## The volume per atom of ZnCl2 (Pna2_1) as a function of strain along [010] under uniaxial stress

The question here: at what strain along [010] under uniaxial stress does the volume per atom of ZnCl2 (Pna2_1) reach 25.24 Å³, within 0.02 Å³? We answer it with PBEsol calculations in VASP 6.6.1. Only the settings -2.4, -1.6, -0.8 and 0 % can actually be computed here.

Starting at 0 %, we obtain 25.35 Å³. So far the result is too high. We know that stretching a crystal usually gives it more volume. That points us to -1.6 %, and this run gives 25.11 Å³. Drawing a straight line through the last two results, we expect the target at about -0.73 %. At -0.8 %, the nearest setting we can use, the result is 25.23 Å³. That meets the target, so we stop after three runs.